Which share of S replaced by Se gives ZrS2 (CdI2 type) the required density

The task is to find the share of S replaced by Se at which the density of ZrS2 (CdI2 type) reaches 3.7 g/cm³, within 0.1 g/cm³. rVV10 calculations in VASP 6.6.1 provide the answer. The setup permits calculations at 0, 16.7, 50, 83.3 and 100 % and at no other settings.

Starting at 83.3 %, the result is 5.0 g/cm³. Too high. Since one point does not fix the direction, a second run at 16.7 % follows and yields 4.0 g/cm³. We need to go further in the same direction and run 0 %, which returns 3.7 g/cm³. This meets the target: 0 % gives 3.7 g/cm³, after three runs.